For GaP (zinc blende), the biaxial strain in the (001) plane that gives a minimum direct gap of 1.988 eV, within 0.020 eV, is sought with rSCAN calculations in GPAW 26.7.0. The search is limited to runs at -1.5, -0.75, 0, +0.75 and +1.5 %.

A first calculation at 0 % yields 2.254 eV. That is too high, and one run does not show which way to go. A second run at -1.5 % gives 2.341 eV.

The value moved away from the target, so the search turns to +0.75 %: 2.124 eV. A straight line through the last two runs reaches the target at about +2.16 %. The nearest available setting, +1.5 %, gives 1.996 eV. The result lies within tolerance, and the search is complete after four runs.